At which pressure does TiSnS4 (P-3m1) have a density of 4.00 g/cm³, within 0.01 g/cm³? The calculations below, done with PBE+D3(BJ) in GPAW, answer this. Runs are possible only at 0, 1, 2 and 3 GPa.

The first setting is 1 GPa. The result is 4.11 g/cm³. The value so far is too high. Since pressure raises the density, the next run was 0 GPa, which gave 4.00 g/cm³. That is close enough to 4.00 g/cm³, so no further runs are needed.